For Ga5In3Sb8 (Pm), we are looking for the strain along [001] under uniaxial stress that gives a mean nearest-neighbour distance of 2.7198 Å within 0.0004 Å. Each run is a PBE calculation in the unnamed plane-wave code. The available settings are -0.5, 0, +0.5 and +1 %, and nothing in between can be run.

First up is the run at +0.5 %, which gives 2.7261 Å.

Our current value is too high, and stretching a crystal usually moves its atoms apart. That tells us which side to search, so the next setting was 0 %, giving 2.7235 Å.

A linear estimate from the last two runs points to about -0.71 %. The nearest available setting is -0.5 %, and it gives 2.7200 Å.

We are now within the tolerance of the target, so no further runs are needed. In total the search took three runs.